Which of these 15 crystals of space group P-4m2 has an elastic constant C33 of 102.54 GPa, within 8.00 GPa? We find out by calculating one candidate after another with PET-MAD-S 1.6 in UPET 0.3.1.

Here is the mean nearest-neighbour distance of each candidate, known from earlier calculations:

```
candidate    mean nearest-neighbour distance (Å)
LiIn3Sb2Te2                                 2.79
Hf2CuAuSi4                                  2.61
ZrSiC2                                      2.00
MgZnSe2                                     2.49
GaInAs2                                     2.52
Ca3Zr3In2N2                                 2.49
GaBP2                                       2.11
GaInSb2                                     2.72
KYCdN2                                      2.46
YAlN2                                       2.03
AlBAs2                                      2.23
KNaPbN2                                     2.43
Hg4Te3S                                     2.76
SnPb3                                       2.94
CuInS2                                      2.36
```

Earlier results for crystals of space group P-4m2 show that those with a larger mean nearest-neighbour distance mostly have a lower elastic constant C33. That guides the choice here. First candidate: Hf2CuAuSi4. Its elastic constant C33 comes out at 170.32 GPa. Too high. So next a crystal with a larger mean nearest-neighbour distance: LiIn3Sb2Te2, whose mean nearest-neighbour distance is 2.79 Å. It gives 39.87 GPa. A linear estimate puts the required mean nearest-neighbour distance at about 2.70 Å. Among the remaining crystals GaInSb2, at 2.72 Å, is nearest. Its result is 65.85 GPa. After three runs, the search ends without a match. The rule behind the search, together with the results, puts the mean nearest-neighbour distance of the wanted crystal between 2.61 Å and 2.72 Å, and no candidate we have not yet tried lies in that interval. The nearest result was for GaInSb2, with 65.85 GPa.